We look for the biaxial strain in the plane normal to [001] at which the energy above the undeformed crystal of Cu (fcc) equals 7.8 meV/atom, allowing a tolerance of 0.5 meV/atom. The answer comes from calculations with r2SCAN in the unnamed code. For this question, results exist at -3, -2.5, -2, -1.5, -1 and -0.5 % only.

Run one is made at -2 %. It gives 4.7 meV/atom.
Because the energy rises as the crystal is deformed further, a result that is too low tells us which side to search on. The next run uses -2.5 % and gives 7.6 meV/atom.
This is close enough to 7.8 meV/atom to stop, after two runs in total.